Finding the biaxial strain in the (010) plane that gives GeSn3O8 (Pmmm) a target strain normal to the plane

I searched for the biaxial strain in the (010) plane that gives GeSn3O8 (Pmmm) a strain normal to the plane of -0.20 %, accepting a deviation of 0.04 %. All runs used PET-OMat-S+D3(BJ) with UPET 0.3.1. Please keep in mind that only -1, -0.5, +0.5 and +1 % can be computed. Intermediate settings are not accessible.

At +1 %, the calculation gives -0.40 %. At this point the result is too low. It is known that a crystal that is stretched in a plane usually gets thinner across it, so the search moves to +0.5 %. This gives -0.20 %. This agrees with -0.20 % within the tolerance, so no further runs are needed.